### Looking for the share of Ge replaced by C that gives SiGe (Ama2) the wanted density

This search looks for the share of Ge replaced by C that brings the density of SiGe (Ama2) to 3.708 g/cm³ (tolerance 0.020 g/cm³). Calculations use PBE in GPAW. The available settings are limited to 0, 25, 50, 75 and 100 %, and the answer must be sought among these.

The first run, at 100 %, gives 2.927 g/cm³.

First run was at the edge of the available settings, and the value fell short. That leaves only settings on one side to try. Running 50 % next: 3.710 g/cm³. This falls within the tolerance of the target, and the search ends after two runs.